**Finding the pressure that gives TiSnN2 (R-3m) a chosen mean nearest-neighbour distance**

We seek the pressure at which TiSnN2 (R-3m) has a mean nearest-neighbour distance of 2.1782 Å, to within 0.0020 Å, and we use LDA in VASP 6.6.1 to find it. We can run the calculation only at 0, 5, 10 and 15 GPa.

We begin at 10 GPa and obtain 2.1631 Å.

So far the value is too low. Given that pressure usually brings the atoms closer together, the search turns to 0 GPa, where the calculation yields 2.1938 Å.

A straight line through the two latest runs meets the target near 5.1 GPa. The closest setting on offer is 5 GPa. It returns 2.1775 Å.

Here the result reaches the target of 2.1782 Å within the tolerance, and the search ends.